### Which of the crystals that contain zinc has the wanted Young's modulus

The task here is to find, among 10 crystals that contain zinc, a crystal whose Young's modulus is 68 GPa within 3 GPa. Each candidate is calculated in turn with PET-OMat-S in UPET. For each candidate, the mean nearest-neighbour distance is already known from earlier calculations, and we list it below.

\begin{tabular}{lrr}
\hline
candidate & structure & mean nearest-neighbour distance (Å) \\
\hline
Zn2SiSnN4 & Pc & 1.875 \\
Zn4TeSeS2 & P3m1 & 2.426 \\
Zn4Hg5Te6S3 & P1 & 2.592 \\
Zn6Cd2Te2SeS5 & Cmm2 & 2.457 \\
ZnBe3Se2S2 & R3m & 2.182 \\
HfZn & CsCl type & 2.859 \\
Zn5Cd2Te6S & R3m & 2.647 \\
Y3ZnTlAsP3 & R3m & 2.652 \\
Zn2HgTe3 & I-4m2 & 2.718 \\
ZnCdSe2 & Pmc2\_1 & 2.538 \\
\hline
\end{tabular}

We know from earlier results that, within crystals that contain zinc, a larger mean nearest-neighbour distance usually comes with a lower Young's modulus, and we let this guide the choice. Our first calculation is for Zn6Cd2Te2SeS5, and the result is 64 GPa. Since the value is too low, we choose Zn4TeSeS2, which has a smaller mean nearest-neighbour distance of 2.426 Å. The calculation yields 67 GPa. Since the result falls within the tolerance, the search ends with this crystal.